The search looks among 13 crystals of space group Pm that contain tin for one with a density of states near the Fermi level of 0.79 states/eV per atom, within 0.02 states/eV per atom. Each candidate is calculated in turn with PBEsol in the unnamed plane-wave code.

For each candidate, the mean nearest-neighbour distance was calculated earlier. These values appear below.

```
candidate      mean nearest-neighbour distance (Å)
V3Mn3Sn2                                    2.4182
Ni3Au3Sn2                                   2.5883
Co3Mo3Si2GeSn                               2.3342
Nb3Ru3Si2GeSn                               2.4625
CuAg5Sn2                                    2.8492
Nb3Co3Si2GeSn                               2.3716
Ag3Au3Sn2                                   2.8937
Ni3Ag3Sn2                                   2.5878
Nb3Pt3Si2GeSn                               2.5338
Ni3Cu3Sn2                                   2.5586
Ni2CuAg3Sn2                                 2.6706
NiAg2Sn                                     2.6879
CoAg2Sn                                     2.6434
```

Among crystals of space group Pm that contain tin, a larger mean nearest-neighbour distance mostly goes with a lower density of states near the Fermi level, according to earlier results. The search made use of this.

The search starts with Ni3Ag3Sn2. The result is 0.48 states/eV per atom.

This lies below the target. A smaller mean nearest-neighbour distance is needed. Co3Mo3Si2GeSn has 2.3342 Å and gives 0.86 states/eV per atom.

A straight line through the two latest results points to a mean nearest-neighbour distance near 2.3809 Å. Nb3Co3Si2GeSn has a mean nearest-neighbour distance of 2.3716 Å, the closest among those left. The result is 0.84 states/eV per atom.

The last two results define a straight line. It reaches the target near a mean nearest-neighbour distance of 2.4651 Å. Nb3Ru3Si2GeSn, with 2.4625 Å, is closest. It yields 0.54 states/eV per atom.

A straight line through the last two results puts the target at a mean nearest-neighbour distance of about 2.3867 Å. Of the remaining candidates, V3Mn3Sn2 comes nearest, with 2.4182 Å. It gives 0.80 states/eV per atom.

This crystal is the one sought. The search needed five runs in total.